### Which of the crystals of space group Pmmn has the wanted formation energy

The target is a formation energy of −2.34 eV/atom, with a tolerance of 0.07 eV/atom. The candidates are 8 crystals of space group Pmmn. The formation energy comes from PBE+D3(BJ) calculations in the unnamed plane-wave code, one crystal at a time.

Below is the volume per atom for every candidate. These values were calculated earlier.

\begin{tabular}{lr}
\hline
candidate & volume per atom (Å³) \\
\hline
WMoSe4 & 19.8 \\
NbMoSe4 & 20.3 \\
LiNb2O5 & 12.3 \\
LiV2O5 & 11.7 \\
LiTa2O5 & 12.2 \\
LaTe2 & 30.9 \\
VBrO & 17.7 \\
V2O5 & 12.9 \\
\hline
\end{tabular}

Within crystals of space group Pmmn, the formation energy is mostly higher where the volume per atom is larger. Earlier results show this trend. It guides which candidate comes next. The search starts with WMoSe4. The result is −0.62 eV/atom. Above the target. The search turns to LiV2O5, whose volume per atom is 11.7 Å³, a smaller value. Its result is −2.32 eV/atom. This crystal is the one sought. The search ends.